The task is to find, among 10 crystals of four elements, one with a Debye temperature of 562 K within 10 K. Each candidate is calculated in turn with PET-OMat-S in UPET 0.3.1.

Each candidate's mean atomic mass is listed here:

\begin{tabular}{lrr}
\hline
candidate & structure & mean atomic mass (u) \\
\hline
AlGaInP3 & P3m1 & 50.74 \\
ZnSnSeS & P4/mmm & 73.78 \\
Ga4SbAs2P & R3m & 72.68 \\
AlInAsP & P3m1 & 61.92 \\
Ca3Ag3As2P & P-6 & 69.41 \\
VWSi3Ge & P4mm & 65.28 \\
ZrHfAlPt & F-43m & 122.94 \\
GaInBP3 & Imm2 & 48.05 \\
Li6Sb2Se3S3 & P1 & 44.16 \\
AlGaInN3 & Imm2 & 42.26 \\
\hline
\end{tabular}

For crystals of four elements, earlier results suggest that a higher mean atomic mass mostly comes with a lower Debye temperature. The candidates are picked with this in mind. First comes AlInAsP. Its Debye temperature is 319 K. That is too low, so a crystal with a lower mean atomic mass comes next: AlGaInN3, with a mean atomic mass of 42.26 u. It gives 567 K. The search therefore ends here, after two runs, with the crystal that reaches 562 K.